The aim was to find, among 9 crystals of space group P3m1 that contain arsenic, a crystal whose volume per atom equals 28.71 Å³ to within 0.60 Å³. Each candidate was calculated in turn using PET-OMat-S in UPET.

The mean atomic mass of every candidate is known in advance and is given in the following table.

| candidate | mean atomic mass (u) |
|---|---|
| B8Sb3As4N | 47.84 |
| Ga2BiAs | 105.84 |
| Ga2BSbAs2 | 70.31 |
| Mg2AsI | 62.61 |
| In3As2N | 84.72 |
| Al2InSb2As | 81.20 |
| Ga2InAsN2 | 59.53 |
| GaIn2As2N | 77.20 |
| B4AsN3 | 20.02 |

The selection relied on a trend seen in earlier results for crystals of space group P3m1 that contain arsenic, in which a higher mean atomic mass usually accompanies a larger volume per atom.

The first candidate, B8Sb3As4N, gave a volume per atom of 14.77 Å³. To raise the value, a candidate with a higher mean atomic mass was selected. Ga2BiAs, with 105.84 u, gave 28.69 Å³. This crystal thus satisfies the target of 28.71 Å³ and concludes the search.